Mean nearest-neighbour distance of AlInAsP (R3m) as a function of biaxial strain in the (11-20) plane

This section determines the biaxial strain in the (11-20) plane for which the mean nearest-neighbour distance of AlInAsP (R3m) is 2.4606 Å within 0.0010 Å. All runs use PBE in the unnamed code. Runs are available at -0.8, 0, +0.8 and +1.6 % and at no intermediate or further settings.

At 0 %, the first calculation gives 2.4527 Å. The result so far is too low. Since stretching a crystal usually moves its atoms apart, the next run used +0.8 %, which gave 2.4610 Å. This is within the tolerance, so the search ends after two runs. By interpolation between the runs, the value 2.4606 Å corresponds to about +0.761 %.